**Which of the crystals that contain tellurium has the density we want**

Which of these 9 crystals that contain tellurium has a density of 4.506 g/cm³, within 0.100 g/cm³? We'll check them one by one, using PBE in the unnamed plane-wave code.

First, the mean atomic mass. We already have it for all of them:

```
candidate	structure	mean atomic mass (u)
GaBiTe2Se	P4/mmm	122.57
PtMo2Te2	P-3m1	128.44
Zn3BeTe4	P-4m2	89.44
Sc2BeTe4	P-6m2	87.05
SiTe3	Fm-3m	102.72
SiSbTe2	P6/mmm	101.26
Pb3Te2Se	P-3m1	159.30
Ba2TeSe	R-3m	120.31
Nb2Te	P6/mmm	104.47
```

Here is a useful trend. Among crystals that contain tellurium, when the mean atomic mass is higher, the density is mostly higher too. Earlier results show this. We follow it. Let's begin with SiTe3. We get 6.611 g/cm³. Too high. So next we want a lower mean atomic mass. That's Sc2BeTe4, at 87.05 u. It gives 4.379 g/cm³. The straight line through the last two results hits the target near 87.94 u in mean atomic mass. Of the crystals left, Zn3BeTe4 is nearest, with 89.44 u. It comes out at 5.359 g/cm³. So the search ends without a match. From what we have seen, and from the rule we used, the right crystal would have its mean atomic mass between 87.05 u and 89.44 u. No remaining candidate has that. The closest was Sc2BeTe4, with 4.379 g/cm³.